**Finding a crystal with a given bulk modulus among crystals that contain boron**

Question: which of 11 crystals that contain boron has a bulk modulus of 62.2 GPa, within 6.0 GPa? The bulk modulus is calculated for one candidate at a time with PET-OMAD-S in UPET 0.3.1. Earlier calculations give the following formation energy for the candidates.

| candidate | structure | formation energy (eV/atom) |
|---|---|---|
| GaBP2 | P-4m2 | -0.2197 |
| Ga2BSbAs2 | I-4m2 | 0.0597 |
| Ga3B2Sb2P3 | R3m | 0.0198 |
| Sc2BN3 | C2/m | -1.0393 |
| BAs | zinc blende | -0.0228 |
| CaB6 | Pm-3m | -0.3965 |
| InB2Sb3 | P3m1 | 0.3843 |
| AlB3P4 | P-43m | -0.2248 |
| ReB2 | P6_3/mmc | -0.4621 |
| MgTi3B8 | P6/mmm | -0.8632 |
| Zr2HfB6 | R-3m | -1.0717 |

Earlier results for crystals that contain boron show that a higher formation energy mostly goes with a lower bulk modulus. This guides the choice of the next candidate.

For CaB6, calculated first, the result is 142.0 GPa.

A higher formation energy should lower the result. Candidate Ga2BSbAs2 (0.0597 eV/atom) gives 74.4 GPa.

The result is too high. The next candidate is InB2Sb3, with a higher formation energy of 0.3843 eV/atom. It gives 58.8 GPa.

Search complete after three runs: InB2Sb3, with 58.8 GPa.